Screening films that contain aluminium by ionisation energy

Goal: among 14 films that contain aluminium, find one with an ionisation energy of 4.8 eV, within 0.1 eV. Ionisation energy is calculated one candidate at a time with HSE06 in VASP. Geometry came from a prior PBE relaxation.

For each candidate, band gap is already known from earlier calculations:

| candidate | crystal structure | film | band gap (eV) |
|---|---|---|---|
| ScAlO3(100) | C2/m | 12.5 Å | 6.056 |
| AlCuO2(11-20) | P6_3/mmc | 7.2 Å | 2.924 |
| Al3PN2(110) | Cmc2_1 | 15.1 Å | 3.331 |
| AlN(11-20) | wurtzite | 6.3 Å | 3.963 |
| Al4GaP5(11-20) | R3m | 3.9 Å | 2.960 |
| InAlN2(11-20) | P3m1 | 5.0 Å | 1.716 |
| AlAs(110) | zinc blende | 22.3 Å | 1.689 |
| AlInP2(11-20) | R3m | 6.1 Å | 1.284 |
| Al2CO(010) | Ima2 | 7.8 Å | 1.498 |
| AlGa2As2N(010) | Imm2 | 7.7 Å | 0.904 |
| AlGa2B2P5(11-20) | R3m | 7.2 Å | 1.662 |
| AlGaSbAs(11-20) | P3m1 | 6.3 Å | 1.182 |
| Al3AsP2(11-20) | P3m1 | 3.9 Å | 2.926 |
| HfAl2PbO6(11-20) | P-3m1 | 3.5 Å | 3.799 |

The choice follows a trend seen before in films that contain aluminium. A larger band gap there mostly means a higher ionisation energy.

Starting point AlGaSbAs(11-20), result 5.5 eV.

The result is above target, so AlGa2As2N(010), with a smaller band gap of 0.904 eV, is next. It gives 4.9 eV.

This crystal is the one the search was looking for.